# Finding the biaxial strain in the (0001) plane that gives ZnCoO2 (P3m1) the wanted in-plane stress

We looked for the biaxial strain in the (0001) plane at which the in-plane stress of ZnCoO2 (P3m1) comes to -4.623 GPa, give or take 0.400 GPa. All runs were done with rigid-ion Morse in LAMMPS 22 Jul 2025. Keep in mind that results exist only at -2.4, -1.2, +1.2 and +2.4 %.

The search begins at +1.2 %, with a result of 1.833 GPa. So far the result is too high. We know that more stretching needs more tensile stress, so the search moves to -1.2 %. That run gives -2.183 GPa. A straight line through the last two runs reaches the target at about -2.7 %. The nearest available setting is -2.4 %, which gives -4.665 GPa. That result is within the tolerance, which ends the search.

Below is every run from this entry, sorted by when it was made.

| strain (%) | in-plane stress (GPa) |
|---|---|
| 1.2 | 1.833 |
| -1.2 | -2.183 |
| -2.4 | -4.665 |